**Adjusting biaxial strain in the (001) plane to reach a given minimum direct gap in Ga3AlN4 (Pm)**

The biaxial strain in the (001) plane that brings the minimum direct gap of Ga3AlN4 (Pm) to 3.794 eV ± 0.009 eV is sought, using HSE06@PBE in GPAW. Geometries come from an earlier relaxation with PBEsol. The available settings are limited to -2.25, -1.5, -0.75 and 0 %. No other values can be run.

The first run, at 0 %, gives 3.721 eV.

The opening run at the end of the available range fell short of the target. With one side excluded, -1.5 % is tried next. It gives 3.847 eV.

A straight-line estimate gives about -0.87 %. The nearest setting, -0.75 %, yields 3.789 eV.

The result lies within the tolerance, and no further runs are needed.